**Which of the crystals of three elements has the wanted band gap**

Task: among 14 crystals of three elements, identify one whose band gap is 2.60 eV to within 0.10 eV. The band gap is obtained with rSCAN calculations in GPAW, one crystal at a time. All structures were first relaxed using PBEsol. Each candidate's mean atomic mass is already available and is listed here.

| candidate | mean atomic mass (u) |
|---|---|
| CsInSe2 (I4/mcm) | 101.4 |
| LiInO2 (I4_1/amd) | 38.4 |
| NbAl2Ru (I-4m2) | 62.0 |
| Ti3NiSi4 (Pm) | 39.3 |
| Ga3InN4 (P3m1) | 47.5 |
| Ga2AsP (C2/m) | 61.3 |
| GaAu4Pb (R3) | 177.5 |
| Ta3NiSi4 (Pm) | 89.2 |
| NaScSe2 (R-3m) | 56.5 |
| GaAlN2 (R3m) | 31.2 |
| Sn4SeS7 (R3m) | 64.9 |
| AlInP2 (P-4m2) | 50.9 |
| Mg4H7F (Amm2) | 10.3 |
| NbCo6W (P-6m2) | 78.8 |

For crystals of three elements, earlier results show the band gap is mostly smaller where the mean atomic mass is higher. That points the way.

1. The calculation for AlInP2, taken first, gives 1.91 eV.
2. Below target, so the next candidate has a lower mean atomic mass. This is GaAlN2, at 31.2 u, giving 3.36 eV.
3. A linear estimate from the last two results gives a mean atomic mass of roughly 41.5 u. The closest remaining candidate is Ti3NiSi4, at 39.3 u, which gives 0.00 eV.
4. Too low, so LiInO2 is tried next, with its lower mean atomic mass of 38.4 u. Result: 2.54 eV.

The result agrees with the target of 2.60 eV within the tolerance, so this is the crystal sought.